**Zr3HfN4 (Cmmm): finding the share of N replaced by P that gives the wanted lattice parameter a**

At which share of N replaced by P does the lattice parameter a of Zr3HfN4 (Cmmm) come to 6.59 Å, within 0.02 Å? We run r2SCAN calculations in VASP to find out. We restrict the search to 0, 6.25, 12.5 and 25 %, since the setup allows runs at these settings only.

We start at 6.25 % and get 6.54 Å. We are below the target, but one result cannot show the direction. A second run at 25 % gives 6.79 Å.

The last two runs define a straight line that meets the target at roughly 10.0 %. We take 12.5 %, the nearest available setting, and obtain 6.62 Å. Between 6.25 % and 12.5 %, which sit next to each other among the available settings, the result crosses 6.59 Å without either run landing within the tolerance. The search reports 12.5 % as the closest, at 6.62 Å. Linear interpolation gives about 10.2 %.